Which shear strain between [11-20] and [1-100] gives InP (wurtzite) a band gap of 1.259 eV, to within 0.010 eV? Calculations with B3PW91 in PySCF are used to find out. Structural relaxation was carried out separately, with PBE, prior to these calculations. Consider only 0, +2.25, +4.5 and +6.75 %, since runs at any other setting are not possible here.

A first calculation at 0 % gives 1.481 eV. The first value is too high, and it was obtained at an end of the range. Only one direction is left. Setting +4.5 % gives 1.343 eV. From the last two runs, a linear estimate gives +7.2 %. The run at the nearest setting, +6.75 %, yields 1.260 eV. This meets the target of 1.259 eV within the tolerance. The search ends after three runs.